The question was at which biaxial strain in the (001) plane the volume per atom of AlIn2SbAs2 (I-4m2) reached 28.7 Å³, within 0.1 Å³. I answered it with calculations using PET-OMat-S in UPET. I was limited to runs at -3, -2, -1 and 0 %, so no intermediate settings were tried.

The starting point was 0 %, and the run there gave 29.5 Å³. Since stretching a crystal usually gives it more volume and the current value was too high, the next run went to -2 %. That run gave 29.0 Å³. From a linear estimate based on the last two runs, the target lay at about -3.2 %. I used -3 %, the nearest setting available, and got 28.7 Å³. With that run inside the tolerance, the search was complete after three runs.